Density of Co5Pd3 (C2/m) as a function of strain along [010] under uniaxial stress

The aim here is to find the strain along [010] under uniaxial stress at which Co5Pd3 (C2/m) has a density of 10.69 g/cm³, give or take 0.01 g/cm³. Each run uses PBEsol in VASP 6.6.1. Runs can be done only at -4.5, -3, -1.5 and 0 %, and at no other settings.

The search opens with a run at 0 %. The result is 10.48 g/cm³.

The value so far is too low. Since stretching a crystal usually lowers its density, the next run uses -1.5 %, which gives 10.55 g/cm³.

Drawing a straight line through the last two results puts the target near -4.5 %. We run the nearest available setting, -4.5 %, and get 10.69 g/cm³.

So the answer is -4.5 %, with a result of 10.69 g/cm³. It took three runs to get there.

The table that follows gathers the runs described above, listed in the order they were made.

| strain (%) | density (g/cm³) |
|---|---|
| 0 | 10.48 |
| -1.5 | 10.55 |
| -4.5 | 10.69 |